I want the share of P replaced by As at which the lattice parameter c of GaIn5P6 (Pm) reaches 10.4472 Å, within 0.0200 Å. I calculate it with MACE-MPA-0+D3(BJ) in MACE. Only 0, 33.3, 50, 83.3 and 100 % can be computed, so I stay with those.

At 0 % the result is 10.1295 Å. I started at one end of the available settings and the value was too low. Every remaining setting lies on one side. With 50 % the value is 10.2886 Å.

From a straight line through the last two runs: about 100 %. Next run at 100 %, the closest I can use. Result: 10.4891 Å. The last two points, joined by a straight line, put the target near 90 %. Closest available: 83.3 %. It gives 10.4095 Å. I found no setting within the tolerance. Between the neighbours 83.3 % and 100 % the result passes 10.4472 Å, at about 91 % if I draw a straight line. The nearer of the two is 83.3 %, with 10.4095 Å.

I collect all runs in the table below, earliest first.

| share replaced (%) | c (Å) |
|---|---|
| 0 | 10.1295 |
| 50 | 10.2886 |
| 100 | 10.4891 |
| 83.3 | 10.4095 |